Which of these 11 crystals of two elements has a Debye temperature of 169.2 K, within 20.0 K? Each candidate is calculated in turn, with optB86b-vdW in VASP 6.6.1. Earlier calculations give the volume per atom of each candidate:

```
candidate    structure  volume per atom (Å³)
MnCo         CsCl type                  11.3
HfGe         rock salt                  19.9
ThBi         NiAs type                  34.5
InAs       zinc blende                  29.0
FeNi3       Cu3Au type                  10.8
GaN        zinc blende                  11.5
ZnO           wurtzite                  12.1
ScSi3       Cu3Au type                  15.6
ScIn3       Cu3Au type                  22.7
VC           rock salt                   8.9
PbS          rock salt                  26.4
```

Earlier data on crystals of two elements help here. Those with a larger volume per atom tend to have a lower Debye temperature. So the volume per atom points to the next candidate. Start with ScIn3. Result: 217.2 K. The result is above the target. So the next pick is PbS, with a larger volume per atom of 26.4 Å³. It gives 231.2 K. For PbS the value went the wrong way. The rule of thumb failed here. The volume per atom is not the only factor. The search continues. Since the result is too high, the next candidate has a larger volume per atom. This is InAs, with 29.0 Å³. Its result: 229.6 K. The last result is too high. So a crystal with a larger volume per atom is next: ThBi, with 34.5 Å³. It gives 158.6 K. The result is within the tolerance. The search ends with this crystal.